## Looking among films that contain arsenic for one with a given ionisation energy

Which of these 10 films that contain arsenic has an ionisation energy of 5.32 eV, give or take 0.04 eV? One candidate at a time, LAK calculations in VASP 6.6.1 answer that. For the structures themselves, a prior relaxation with r2SCAN was used. Based on earlier calculations, the candidates have the following band gap:

\begin{tabular}{lrrr}
\hline
candidate & crystal structure & film & band gap (eV) \\
\hline
Al5As3P2(11-20) & R3m & 7.9 Å & 1.85 \\
GaAs(110) & zinc blende & 10.1 Å & 1.28 \\
Al3AsPN(010) & Imm2 & 7.4 Å & 1.23 \\
Al2GaAs2P(11-20) & P3m1 & 7.9 Å & 1.74 \\
InAs(110) & zinc blende & 8.6 Å & 1.32 \\
BAs(110) & zinc blende & 16.9 Å & 0.75 \\
In3SbAsP(100) & Imm2 & 10.9 Å & 0.93 \\
BSi2As(110) & I-42d & 3.6 Å & 0.45 \\
Al2AsP(11-20) & R3m & 7.9 Å & 1.90 \\
In3As2P(100) & Imm2 & 8.5 Å & 1.50 \\
\hline
\end{tabular}

To pick the next candidate, it helps that earlier results for films that contain arsenic show the ionisation energy mostly rising with the band gap: a larger band gap tends to mean a higher ionisation energy.

1. For Al2GaAs2P(11-20), the first candidate, the calculation gives 5.69 eV.
2. With the last result too high, GaAs(110) follows (band gap 1.28 eV, which is smaller), and it gives 5.23 eV.
3. The last two results, joined by a straight line, reach the target at a band gap of about 1.37 eV. So next is InAs(110), with 1.32 eV, giving 5.21 eV.
4. That moved away from the target for InAs(110), so the rule based on band gap clearly has limits. To bring the value up, In3As2P(100) is next, as its band gap is larger (1.50 eV). The result is 5.33 eV.

With that, the search is over, since this crystal meets the target within tolerance.